We search for the strain along [111] under uniaxial stress that brings the volume per atom of BaSe (rock salt) to 35.704 Å³, with a tolerance of 0.020 Å³. Each run uses PBEsol in Quantum ESPRESSO 7.5. The calculations can be set up for the following settings and no others: 0, +1.2, +2.4 and +3.6 %.

A first run at 0 % returns 35.255 Å³. The value so far is too low. Since stretching a crystal usually gives it more volume, the next run uses +1.2 %. It gives 35.399 Å³. A straight line through the last two points hits the target at about +3.7 %. At +3.6 %, the closest available, we obtain 35.694 Å³. The value is close enough to the target, so the search ends after three runs.